For 13 films that contain phosphorus, PBE calculations in GPAW determine the ionisation energy one crystal at a time until one matches 5.616 eV within 0.100 eV. We take the crystal structures from relaxations carried out with PBEsol. Each candidate already has a band gap from earlier calculations. The table collects these values.

\begin{tabular}{lrrr}
\hline
candidate & crystal structure & film & band gap (eV) \\
\hline
AlGa2In3P6(100) & C2 & 6.0 Å & 0.74 \\
AlGa4InAs2P4(010) & Cm & 5.9 Å & 0.18 \\
AlPO4(100) & I-4 & 5.1 Å & 5.58 \\
GaP(10-10) & wurtzite & 6.6 Å & 1.51 \\
In2TlP3(11-20) & P3m1 & 6.3 Å & 0.67 \\
AlIn2Sb2P(11-20) & P3m1 & 8.7 Å & 0.89 \\
GaTlAsP(11-20) & P3m1 & 8.2 Å & 0.99 \\
Zn2PI(11-20) & R3m & 6.0 Å & 2.06 \\
Al3In2P5(100) & Imm2 & 8.0 Å & 1.43 \\
Ga2AsP(11-20) & P3m1 & 5.9 Å & 0.91 \\
NaPF6(001) & Fm-3m & 11.7 Å & 6.88 \\
B2PN(11-20) & R3m & 7.2 Å & 0.18 \\
GaInAsP(010) & Pm & 14.2 Å & 1.06 \\
\hline
\end{tabular}

For films that contain phosphorus, earlier results link a larger band gap to a higher ionisation energy in most cases, and the choice of the next candidate follows this trend.

AlGa4InAs2P4(010) comes first and gives an ionisation energy of 5.184 eV.

To raise the value, the next candidate is Ga2AsP(11-20), with a larger band gap of 0.91 eV. It gives 5.436 eV.

From a straight line through the last two points, the target lies at a band gap near 1.43 eV. The nearest remaining crystal, Al3In2P5(100) at 1.43 eV, returns 5.598 eV.

The result falls within the tolerance of the target, so this crystal is the one sought, found after three runs.